### Finding a suitable minimum direct gap among crystals of three elements

Here the question is which of 9 crystals of three elements reaches a minimum direct gap of 4.348 eV, within 0.100 eV. The candidates are calculated with PW91 in ABINIT 10.8.3, one at a time. Before these calculations, the structures had been relaxed with another method, r2SCAN. We start from the mean atomic mass, which is known for all candidates. It is listed here:

```
candidate  structure  mean atomic mass (u)
TiSiO4         F-43m                 23.32
Tl3AsSe3         R3m                132.14
Na3YBr6        Fm-3m                 63.73
BaCaF4        P4/mmm                 42.23
BiSI            Pnma                122.65
Cs2TiCl6       Fm-3m                 58.49
SiGeO4         F-43m                 27.45
SnSiO4         F-43m                 35.13
HfSiO4         F-43m                 45.10
```

Among crystals of three elements, earlier results show a general pattern: where the mean atomic mass is higher, the minimum direct gap is mostly smaller. This helps guide the search. The search starts with BiSI, which gives 1.822 eV. That is too low, so the next candidate should have a lower mean atomic mass: Na3YBr6, at 63.73 u. It gives 3.100 eV. Below the target: a lower mean atomic mass is needed, and SnSiO4, at 35.13 u, gives 2.983 eV. SnSiO4 does not behave as the rule of thumb predicts, since its result moved away from the target. So other factors besides the mean atomic mass play a part, and the search continues. As the value falls short of the target, a crystal with a lower mean atomic mass is chosen next. This is TiSiO4, at 23.32 u, and the result is 4.360 eV. This crystal therefore meets the target, and the search stops after four runs.